### Strain along [001] under uniaxial stress required for a given volume per atom in LiC (Immm)

Task: find the strain along [001] under uniaxial stress at which LiC (Immm) has a volume per atom of 11.937 Å³ (tolerance 0.030 Å³). Calculations are run with PBE in VASP. Runs are possible only at the following settings: -1.5, 0, +1.5 and +3 %.

Starting at +3 %, a value of 12.014 Å³ is found. Result so far: too high. It is known that stretching a crystal usually gives it more volume. Accordingly, 0 % was run next and gave 11.748 Å³. The linear estimate is about +2.1 %. Nearest setting: +1.5 %. Result: 11.879 Å³. Neither +1.5 % nor +3 % gives a result within the tolerance, although the target of 11.937 Å³ lies between their results and no setting exists between the two. Closest result: 11.879 Å³, for +1.5 %. The target would be reached at about +2.1 % on a straight line between the two results.